**GaBP2 (P3m1): determination of the biaxial strain in the (11-20) plane required for a specified strain normal to the plane**

At what biaxial strain in the (11-20) plane does GaBP2 (P3m1) have a strain normal to the plane of 1.0 %, within 0.1 %? This is determined by calculation, using LDA in GPAW. The settings that can be calculated are -1.6, -0.8, +0.8 and +1.6 %. Values in between cannot be run.

The initial run was made at +0.8 % and gave −0.4 %. The value so far is too low. Since a crystal that is stretched in a plane usually gets thinner across it, the next setting is −0.8 %, on the side this indicates. It gives 0.6 %.

A straight line through the last two runs suggests −1.44 %. The nearest setting that can be used is −1.6 %, giving 1.0 %. This meets the target of 1.0 % within tolerance. The search is complete after three runs.